The question is which of 11 crystals of three elements reaches a band gap of 4.76 eV, within 0.20 eV. Candidates are calculated one after another using r2SCAN in the unnamed code. For guidance, the known mean atomic mass of all candidates:

```
candidate                  mean atomic mass (u)
PbTiO3 (cubic perovskite)                  60.6
Hg3S2F2 (I2_13)                           100.6
InGa3N4 (P3m1)                             47.5
NaSnF3 (cubic perovskite)                  39.7
Ge2TeS (R-3m)                              76.2
NaIO3 (Pnma)                               39.6
Al4SbP3 (P-4m2)                            40.3
Ca3CdF8 (Cmmm)                             32.1
CsPbBr3 (Pnma)                            116.0
KNaF2 (R-3m)                               25.0
CsGeBr3 (Pm-3m)                            89.1
```

The choice follows earlier results for crystals of three elements: those with a higher mean atomic mass mostly have a smaller band gap.

The search begins with NaSnF3, whose band gap is 1.12 eV. That is below the target, so the next candidate should have a lower mean atomic mass: KNaF2, whose mean atomic mass is 25.0 u. It gives 6.98 eV. Linear estimate from the last two results: a mean atomic mass of about 30.6 u. Next is Ca3CdF8 (32.1 u), the closest left, with 6.02 eV. The value lies above the target. A higher mean atomic mass is called for, and NaIO3, at 39.6 u, gives 4.19 eV. NaIO3 gave the closest result, 4.19 eV. By the rule guiding the search and the results so far, the wanted crystal needs its mean atomic mass between 32.1 u and 39.6 u. No untried candidate is in that window, so the search stops after four runs.